Selecting from films that contain nitrogen by ionisation energy

Which of 10 films that contain nitrogen has an ionisation energy of 4.7 eV, to within 0.1 eV? We calculate the ionisation energy with LAK in VASP, one candidate at a time. Before these calculations, the structures were relaxed with a different method, PBEsol. We start from values of band gap that were already calculated for every candidate:

```
candidate	crystal structure	film	band gap (eV)
Si2GeN4(010)	P2_1/m	7.4 Å	1.50
AlN(110)	rock salt	10.0 Å	1.53
Si2N2O(110)	–	9 Å, N at the surface	4.31
MgZnNF(11-20)	P-6m2	7.0 Å	1.70
ScN(11-20)	P6_3/mmc	9.2 Å	1.21
Li4NF(001)	I4_1/a	7.4 Å	0.90
AlIn2N3(110)	–	11 Å, Al at the surface	0.76
YInN2(001)	I4_1/amd	7.0 Å	0.23
ScAlN2(001)	I4_1/amd	4.2 Å	1.42
NbN(110)	I4_1md	7.1 Å	0.17
```

Among films that contain nitrogen, a larger band gap has mostly gone together with a higher ionisation energy in earlier results, and this guides our choice.

First we calculate ScAlN2(001) and find 3.8 eV. Too low, then, and so the next candidate should have a larger band gap. We take MgZnNF(11-20) (1.70 eV) and find 4.7 eV. This is the crystal we were looking for, and the search ends here after two runs.